## Worked example: the biaxial strain in the (11-20) plane at which CdS (wurtzite) reaches a given minimum direct gap

The task is to find the biaxial strain in the (11-20) plane at which CdS (wurtzite) has a minimum direct gap of 1.045 eV, within 0.006 eV. Each trial is a PBEsol calculation in VASP 6.6.1. Runs are available at 0, +0.5, +1 and +1.5 % only, so the answer must be sought among these settings.

A first calculation at +1.5 % yields 0.966 eV. With the first run made at a limit of the range and its value too low, settings on only one side are left for consideration. +1 % is selected next. The result is 1.008 eV. A straight line through the last two runs reaches the target at about +0.56 %. The nearest available setting is +0.5 %, which gives 1.048 eV. We are within the tolerance, so the search is complete.